The task is to find, among 8 crystals of space group P3m1, one with an effective electron mass of 0.124 mₑ within 0.020 mₑ. The effective electron mass is calculated with revTPSS in VASP, candidate by candidate. The structures used here had been relaxed with r2SCAN. The table lists the minimum direct gap of each candidate as obtained in earlier calculations.

| candidate | minimum direct gap (eV) |
|---|---|
| WSi2GeO8 | 2.60 |
| ZnPb2Te2Se | 1.03 |
| Cd4Pb2Se3S3 | 1.46 |
| ZrSiC2 | 0.32 |
| Zn2Cd4Se3S3 | 0.92 |
| Si2GeSnO8 | 3.36 |
| Mg2Cd4Se3S3 | 1.29 |
| Si2GePbO8 | 1.56 |

The choice is guided by earlier results for crystals of space group P3m1: there, a larger minimum direct gap mostly means a larger effective electron mass.

We start with Cd4Pb2Se3S3. Its effective electron mass comes out as 0.327 mₑ.

The result is above the target, so the next candidate has a smaller minimum direct gap. ZnPb2Te2Se, at 1.03 eV, gives 0.198 mₑ.

A straight line through the last two results puts the target at a minimum direct gap of about 0.78 eV. Of the remaining candidates, Zn2Cd4Se3S3 comes nearest (0.92 eV) and gives 0.114 mₑ.

This is the crystal that was looked for, and the search ends.